Workflow record: transverse strain of TiCu (P4/nmm) controlled by strain along [110] under uniaxial stress

Runs with PET-OMat-S in UPET were made to find the strain along [110] under uniaxial stress at which TiCu (P4/nmm) had a transverse strain of 0.38 %, within 0.05 %. The set of settings at which runs could be made was restricted to -1.5, -0.75, +0.75 and +1.5 %.

The search began at +1.5 %, which gave -0.38 %. The run left the value too low. As a crystal that is stretched in one direction usually shrinks across it, the setting was moved to +0.75 %, and the result was -0.20 %.

The last two runs, joined by a straight line, pointed to about -1.67 %. At -1.5 %, the closest available setting, the result was 0.48 %. The target lay between the results at -1.5 % and +0.75 %, so the next run was made at -0.75 %, between the two. It gave 0.23 %. The search ended without a setting that met the tolerance. The target of 0.38 % lay between the results for the neighbouring settings -1.5 % and -0.75 %, but neither was close enough. The closer of the two was -1.5 %, with 0.48 %. A straight line between the two results reached the target at about -1.20 %.

All runs were recorded in the following table in the sequence in which they were made.

```
strain (%)  transverse strain (%)
1.5                         -0.38
0.75                        -0.20
-1.5                         0.48
-0.75                        0.23
```